Using PBEsol in GPAW, we look for the thickness of a film with (10-10) faces that gives Ti (hcp) a mean nearest-neighbour distance of 2.809 Å, within 0.003 Å. For this question the available settings are 5, 10.1, 15.1 and 20.1 Å, and the answer must be drawn from among them.

We begin at 5 Å and obtain 2.725 Å. A value that is too low at the very edge of the range leaves only one side to search. Of the settings on that side, 15.1 Å comes next. It gives 2.815 Å. The target thus lies between the results at 5 Å and 15.1 Å, so the next run is made at 10.1 Å, between the two. It gives 2.807 Å. The target of 2.809 Å is thus met within the tolerance, and the search ends.